Search over thickness of a film with (100) faces for a target band gap in LiMnPO4 (I-4)

At which thickness of a film with (100) faces does the band gap of LiMnPO4 (I-4) come to 1.589 eV, within 0.002 eV? Calculations with PBEsol in VASP 6.6.1 are used to answer this. Runs are possible at 4.8, 7.2, 9.7 and 12.1 Å only, so the answer has to be one of these settings.

A first run is made at 7.2 Å and gives 1.607 eV.

A second run at 9.7 Å is needed, because the value is too high and one point alone does not show the direction. It gives 1.588 eV.

This meets the target of 1.589 eV: at 9.7 Å, the value is 1.588 eV, after two runs.